Which crystal, of 11 crystals that contain molybdenum, reaches a formation energy of −0.7768 eV/atom, within 0.0300 eV/atom? Candidates are calculated singly with rev-vdW-DF2 in Quantum ESPRESSO 7.5.

For every candidate the mean atomic mass is known in advance:

```
candidate   structure  mean atomic mass (u)
MoPbSe4          P3m1                103.17
ReMoTe4            Cm                132.09
Nb3MoSe6S2       P3m1                 76.05
W2Mo2Te7S          Pm                123.74
WMoS4           P-3m1                 68.01
MoTe2       CdI2 type                117.05
MoSe2        P6_3/mmc                 84.63
Mo2TeSe2S        P3m1                 84.92
WMoTe4          P-3m1                131.70
W3MoTe6Se2       Pmm2                130.92
VMoSn2Se8          Pm                 84.67
```

Earlier results for crystals that contain molybdenum suggest that a higher mean atomic mass usually comes with a higher formation energy. The search uses this.

First: VMoSn2Se8. Result: −0.4484 eV/atom. Since the value is too high, Nb3MoSe6S2 is tried next for its lower mean atomic mass of 76.05 u. It gives −0.8886 eV/atom. A straight line through the last two results puts the target at a mean atomic mass of about 78.24 u. MoSe2 comes nearest among those left, at 84.63 u, and gives −0.6834 eV/atom. After three runs, no match has been found. The results and the guiding rule place the mean atomic mass of the wanted crystal between 76.05 u and 84.63 u, but no untried candidate lies in that interval. The nearest value came from MoSe2: −0.6834 eV/atom.